Among 12 crystals that contain magnesium, we searched for one with an effective electron mass of 0.172 mₑ, within 0.020 mₑ, calculating one candidate at a time with CP2K at the PBE+D3(BJ) level.

For each candidate, the table below gives the minimum direct gap obtained in earlier calculations.

| candidate | minimum direct gap (eV) |
|---|---|
| MgB2Cl8 (P-3m1) | 3.30 |
| Mg2CdCl6 (C2/m) | 4.15 |
| MgInSe2I (P2/m) | 0.77 |
| Mg2SnS3 (Immm) | 1.20 |
| MgI2 (CdI2 type) | 3.48 |
| MgHgS2 (P-4m2) | 1.09 |
| MgCdSn2O6 (R3) | 1.55 |
| MgPbO2 (P4mm) | 2.31 |
| MgGeAs2 (I-42d) | 0.63 |
| MgZn4Se4S (Imm2) | 1.48 |
| KMgF3 (cubic perovskite) | 7.46 |
| MgZnSn2O6 (R3) | 1.81 |

For crystals that contain magnesium, earlier results indicate that the effective electron mass is mostly larger where the minimum direct gap is larger. We use this to guide the choice.

A first calculation for MgI2 gives 0.467 mₑ. As the result is too high, Mg2SnS3 was taken next because of its smaller minimum direct gap, 1.20 eV, and it gives 0.357 mₑ. Being too high, this led us to a candidate with a smaller minimum direct gap, namely MgGeAs2 (0.63 eV), for which the calculation gives 0.062 mₑ. A linear estimate from the last two results places the target near a minimum direct gap of 0.84 eV. The closest remaining candidate is MgInSe2I, with 0.77 eV. It gives 0.137 mₑ. As the result is too low, MgHgS2 was taken next because of its larger minimum direct gap, 1.09 eV, and it gives 0.146 mₑ. The search therefore concludes without finding a suitable crystal. According to the guiding rule and the values obtained so far, the minimum direct gap of the wanted crystal should lie between 1.09 eV and 1.20 eV, but every untried candidate lies outside this window. The nearest value, 0.146 mₑ, was found for MgHgS2.